**Finding the biaxial strain in the (10-10) plane that gives ZnCd3SeS3 (R3m) the density I want**

The aim is to locate the biaxial strain in the (10-10) plane for which the density of ZnCd3SeS3 (R3m) comes to 4.96 g/cm³ within 0.01 g/cm³, using PBEsol in the unnamed plane-wave code. The calculations can only be done at 0, +0.8, +1.6 and +2.4 %, not at values in between.

At 0 %, the first result is 5.00 g/cm³.

Because stretching a crystal usually lowers its density, a result that is too high points toward +0.8 %. Running that setting gives 4.96 g/cm³.

This is close enough to the target of 4.96 g/cm³, and the search ends after two runs.